## Searching crystals of three elements for a target band gap

Among 14 crystals of three elements, which one comes to a band gap of 1.79 eV, within 0.20 eV? To find out, LAK calculations are run in VASP 6.6.1, one crystal at a time.

The table below collects the formation energy for every candidate, as found in earlier calculations.

```json
[
  {"candidate": "HfTiO4", "structure": "R-3m", "formation energy (eV/atom)": -3.473},
  {"candidate": "TaMoN2", "structure": "P-3m1", "formation energy (eV/atom)": -0.658},
  {"candidate": "TiGeO4", "structure": "F-43m", "formation energy (eV/atom)": -2.489},
  {"candidate": "CaZnO2", "structure": "R-3m", "formation energy (eV/atom)": -2.402},
  {"candidate": "ZrTiN2", "structure": "P-6m2", "formation energy (eV/atom)": -1.691},
  {"candidate": "Li4GeO4", "structure": "Cmcm", "formation energy (eV/atom)": -2.199},
  {"candidate": "YAl2N3", "structure": "P3m1", "formation energy (eV/atom)": -1.340},
  {"candidate": "Zr5C2N3", "structure": "R-3m", "formation energy (eV/atom)": -1.542},
  {"candidate": "SnSiO4", "structure": "P-3m1", "formation energy (eV/atom)": -2.060},
  {"candidate": "CsSrBr3", "structure": "Pnma", "formation energy (eV/atom)": -2.436},
  {"candidate": "Ru4SiGe3", "structure": "R3", "formation energy (eV/atom)": -0.356},
  {"candidate": "Al6Ni2Ru", "structure": "P-3m1", "formation energy (eV/atom)": -0.337},
  {"candidate": "GeSn2P4", "structure": "P2_1/m", "formation energy (eV/atom)": 0.257},
  {"candidate": "Mn2TeSe", "structure": "P3m1", "formation energy (eV/atom)": -0.759}
]
```

Earlier results for crystals of three elements show that those with a higher formation energy mostly have a smaller band gap. This guides the choice of the next candidate.

Candidate 1 is YAl2N3. The calculation gives 2.89 eV. Above the target. Next is TaMoN2, with a formation energy of -0.658 eV/atom, which is higher. The calculation gives 0.00 eV. From the last two results, a straight line meets the target at a formation energy of roughly -1.080 eV/atom. Among those left, Mn2TeSe is nearest with -0.759 eV/atom, and its result is 0.93 eV. No crystal was found. Over three runs, the results narrowed the expected formation energy to the range from -1.340 eV/atom to -0.759 eV/atom, and the rule used for the search points to the same range. None of the remaining candidates has a formation energy there. Mn2TeSe came closest, with 0.93 eV.